Screening crystals of four elements by elastic constant C11

There are 12 crystals of four elements to choose from, and the goal is an elastic constant C11 of 172 GPa within 10 GPa. Candidates are calculated in turn with SevenNet-l3i5 in SevenNet. Here is the formation energy of each candidate, taken from earlier calculations:

```
candidate	structure	formation energy (eV/atom)
Cd2Hg2SeS3	P3m1	-0.381
YSc2InN4	I4/mmm	-1.278
AlGa3Sb3P	P3m1	-0.161
CoNiRu2Si8	R3m	-0.413
Zr3Co3Si2Ge	P-6	-0.791
AlGaFePd	P4mm	-0.524
GdFeCoGe2	I-4m2	-0.581
SnPbSO2	P4/mmm	-0.854
CoNiSbAs	P3m1	-0.230
BaCu3Ru4O12	Im-3	-1.008
Sc2AlInO6	P-6m2	-2.804
ZrSi2SnO8	I-4m2	-2.568
```

For crystals of four elements, earlier results link a higher formation energy to a lower elastic constant C11 in most cases. This is used to pick the next candidate.

Starting with CoNiSbAs, the calculated elastic constant C11 is 160 GPa. The last result lies below the target. Going to a lower formation energy, the choice is Cd2Hg2SeS3 with -0.381 eV/atom, giving 70 GPa. Against the rule of thumb, Cd2Hg2SeS3 took the value further from the target. Clearly the formation energy does not decide everything, and the search continues. To bring the value up, the next candidate has a lower formation energy: BaCu3Ru4O12 (-1.008 eV/atom). The result is 321 GPa. A straight line through the last two results puts the target at a formation energy of about -0.636 eV/atom. Of the remaining candidates, GdFeCoGe2 comes closest with -0.581 eV/atom, and it gives 183 GPa. The straight line through the two most recent results crosses the target at a formation energy of about -0.547 eV/atom. AlGaFePd, at -0.524 eV/atom, is the closest candidate left and gives 262 GPa. AlGaFePd broke the rule of thumb and moved the result away from the target, so more than the formation energy is involved. The search continues. To bring the value down, the next candidate has a higher formation energy: CoNiRu2Si8 (-0.413 eV/atom). The result is 174 GPa. The value is acceptably close to 172 GPa, which makes this crystal the answer.